Which of 12 crystals that contain oxygen has a volume per atom of 15.443 Å³, within 0.100 Å³? We calculate the volume per atom one candidate at a time with SevenNet-l3i5 in SevenNet 0.13.0.

For all candidates, the mean atomic mass is known in advance:

```
candidate	structure	mean atomic mass (u)
HfTi2SiO8	P2/m	35.86
Ca2HfRuO6	C2/m	45.57
HfSiO4	I-4m2	45.10
GaCoO3	cubic perovskite	35.33
HfTiO4	I4_1/a	48.39
InCu3O2	R-3m	56.24
Sr3HfTi2O9	P4/mmm	45.41
MgFe2O4	Cmcm	28.57
Mg4GaCuO6	P2/m	27.21
LiBiO3	R3	52.78
Sc2HfSiO7	Cm	37.13
MgZnSi2O6	R3	24.18
```

Earlier results show a trend for crystals that contain oxygen. A higher mean atomic mass usually comes with a larger volume per atom. We choose candidates with this in mind. The search begins with Mg4GaCuO6. The result is 9.904 Å³. That falls short. A higher mean atomic mass should help, so we take InCu3O2 with 56.24 u. It yields 15.477 Å³. The result meets the target of 15.443 Å³, so this is our crystal.